Selection among crystals that contain indium by formation energy

A crystal with a formation energy of −0.33 eV/atom within 0.03 eV/atom is sought among 13 crystals that contain indium. The calculations, performed one candidate at a time, employ LDA in Quantum ESPRESSO. Earlier calculations provide the volume per atom for every candidate, as summarised in the following table.

| candidate | volume per atom (Å³) |
|---|---|
| Al2GaIn3N6 (P31m) | 12.704 |
| AlInTe2 (Pnma) | 29.031 |
| Al2InSb2As (P3m1) | 28.013 |
| In2TeS (Fmmm) | 26.574 |
| Ti3In (Pm-3n) | 16.712 |
| Ga2InN3 (P3m1) | 12.346 |
| GaIn5N6 (P31m) | 14.273 |
| InAuPd2 (P-3m1) | 16.190 |
| In3BP4 (P-43m) | 20.622 |
| ScGa2InO6 (R3) | 10.488 |
| InCd2AuSe4 (I-42m) | 26.652 |
| In2BAs2P (I-4m2) | 21.294 |
| InSb (wurtzite) | 33.424 |

As earlier results for crystals that contain indium show, candidates whose volume per atom is larger usually have a formation energy that is higher as well. The search is steered by this trend.

For the first candidate, In3BP4, the calculation yields −0.07 eV/atom. The result being too high, the search proceeds to Ti3In, whose volume per atom of 16.712 Å³ is smaller. It returns −0.21 eV/atom. From a straight line through the last two results, a volume per atom of about 13.361 Å³ is expected to meet the target. The remaining candidate nearest to this is Al2GaIn3N6, at 12.704 Å³, giving −0.71 eV/atom. The linear estimate based on the preceding two results gives a volume per atom of roughly 15.750 Å³. We therefore calculate InAuPd2 (16.190 Å³), the closest remaining candidate, and obtain −0.22 eV/atom. A linear estimate from the two most recent results suggests a volume per atom of approximately 15.407 Å³. The nearest remaining candidate is GaIn5N6, with 14.273 Å³, which yields −0.30 eV/atom. This identifies the crystal sought, and no further candidates need to be examined.